We look for a crystal among 13 crystals that contain aluminium whose Debye temperature is 427 K, to within 20 K. Candidates are calculated one by one with PBEsol in VASP 6.6.1.

The table below lists the volume per atom of each candidate, taken from earlier calculations.

\begin{tabular}{lrr}
\hline
candidate & structure & volume per atom (Å³) \\
\hline
AlGa2Ag3S6 & P31m & 18.187 \\
AlGa4Sb5 & Imm2 & 28.711 \\
Y2ScAlN4 & R-3m & 12.008 \\
CsKNaAlH6 & F-43m & 14.143 \\
AlGa2Sb2P & P3m1 & 25.928 \\
Nb3AlCu2 & P4/mmm & 15.101 \\
Al3Rh2Ru & P-3m1 & 13.084 \\
AlInSbP & R3m & 27.210 \\
AlGaSbAs & Pmm2 & 25.816 \\
YSc2AlN4 & Pmmm & 11.335 \\
Al2RhIr & P4/mmm & 13.260 \\
CdAl2O4 & spinel & 10.560 \\
AlIn2SbAs2 & P3m1 & 28.387 \\
\hline
\end{tabular}

For crystals that contain aluminium, earlier results suggest that a larger volume per atom usually comes with a lower Debye temperature, and the search follows this.

1. The first candidate is AlGaSbAs, whose Debye temperature comes out at 301 K.
2. Too low. Moving to a smaller volume per atom, the search takes AlGa2Ag3S6, at 18.187 Å³, which returns 302 K.
3. The value lies below the target. The next candidate, Al2RhIr, has a smaller volume per atom of 13.260 Å³ and yields 436 K.

This is the crystal we were looking for, and the search ends here.